Which of 8 crystals that contain aluminium has a minimum direct gap of 4.15 eV, within 0.10 eV? To answer this, the candidates are calculated one at a time with PBE+D3(BJ)-ATM in the unnamed code.

The table lists each candidate with its mean atomic mass, which is already known.

| candidate | structure | mean atomic mass (u) |
|---|---|---|
| AlN | zinc blende | 20.5 |
| AlGaIn2O6 | P-6m2 | 42.2 |
| Al2GaInN4 | P-6m2 | 36.8 |
| AlN | wurtzite | 20.5 |
| AlAs | wurtzite | 51.0 |
| AlGaIn2S6 | P-6m2 | 51.9 |
| AlPO4 | I-4 | 20.3 |
| AlN | P6_3/mmc | 20.5 |

For crystals that contain aluminium, a higher mean atomic mass mostly goes with a smaller minimum direct gap. The search uses this as a guide.

The search starts with Al2GaInN4. It gives 1.70 eV.

The result is too low. The next candidate is AlN (zinc blende), with a lower mean atomic mass of 20.5 u. It gives 4.15 eV.

The value is close enough to 4.15 eV. This crystal is therefore the answer.